### Searching crystals with the cubic Laves structure that contain cobalt for a target elastic constant C11

To determine which of 8 crystals with the cubic Laves structure that contain cobalt has an elastic constant C11 of 88 GPa (tolerance 8 GPa), successive PET-OMat-S calculations were performed in UPET 0.3.1, one candidate at a time. For reference, the previously calculated volume per atom of each candidate is given in the table.

```
candidate  volume per atom (Å³)
HfCo2                     13.46
NbCo2                     12.65
ScCo2                     13.61
Co2W                      12.00
TaCo2                     12.63
Co2Mo                     11.97
SrCo2                     17.31
MnCo2                     12.29
```

For crystals with the cubic Laves structure that contain cobalt, previous calculations indicate that those with a larger volume per atom mostly have a lower elastic constant C11, and the next candidate was chosen on this basis.

The search started with TaCo2, yielding 342 GPa. The result lies above the target. The next candidate, ScCo2, has a larger volume per atom (13.61 Å³) and gave 165 GPa. With the result above the target, the search moved to SrCo2, whose volume per atom is larger at 17.31 Å³, and obtained 87 GPa. This crystal thus satisfies the target of 88 GPa and concludes the search.